## Finding the biaxial strain in the (001) plane that gives Mn2SeS (P4mm) the wanted mean nearest-neighbour distance

We seek the biaxial strain in the (001) plane at which Mn2SeS (P4mm) attains a mean nearest-neighbour distance of 2.398 Å to within 0.001 Å, determining it through rVV10 calculations in the unnamed plane-wave code. It should be kept in mind that the available settings are limited to 0, +0.5, +1 and +1.5 %.

The opening run is made at 0 % and returns 2.391 Å.
The result so far was too low, and since stretching a crystal usually moves its atoms apart, the next run used +0.5 %, which gave 2.394 Å.
A straight line through the last two runs reaches the target at about +1.17 %, and the nearest available setting, +1 %, gives 2.398 Å.
As this result falls within the tolerance around the target of 2.398 Å, the search stopped at this point.

The runs described above are collected in the following table in the order in which they were carried out.

<table>
<tr><th>strain (%)</th><th>mean nearest-neighbour distance (Å)</th></tr>
<tr><td>0</td><td>2.391</td></tr>
<tr><td>0.5</td><td>2.394</td></tr>
<tr><td>1</td><td>2.398</td></tr>
</table>